**Finding the strain along [1-100] under uniaxial stress that gives SiC (P-6m2) the wanted mean nearest-neighbour distance**

For SiC (P-6m2), I'm looking for the strain along [1-100] under uniaxial stress that gives a mean nearest-neighbour distance of 1.7588 Å ± 0.0010 Å, using r2SCAN+rVV10 in VASP 6.6.1. The settings we could run are -2, -1, 0, +1 and +2 %. Nothing in between was computed.

Starting at 0 % gives 1.7775 Å. Stretching a crystal usually moves its atoms apart. Given that the value is too high, −2 % is the sensible next setting, and it gives 1.7586 Å. Done. At −2 % the result is 1.7586 Å, within range of 1.7588 Å, after two runs. An interpolation between runs puts exactly 1.7588 Å at about −1.98 %.